For CdS (wurtzite), the share of Cd replaced by Hg is sought at which the lattice parameter b equals 7.175 Å to within 0.001 Å. The calculations use Stillinger-Weber in LAMMPS. The available settings are limited to 0, 25, 50, 75 and 100 %, and no runs can be made at other values.

Starting at 0 %, the result is 7.147 Å. The first value, obtained at the extreme setting, falls short of the target. Only one side is left open, and the next run, with 50 %, gives 7.163 Å. The change was in the right direction but too small. A run further on, at 75 %, gives 7.169 Å. The last step went the right way but not far enough, so the next run is at 100 %. It gives 7.175 Å. This value meets the tolerance, and no further runs are needed.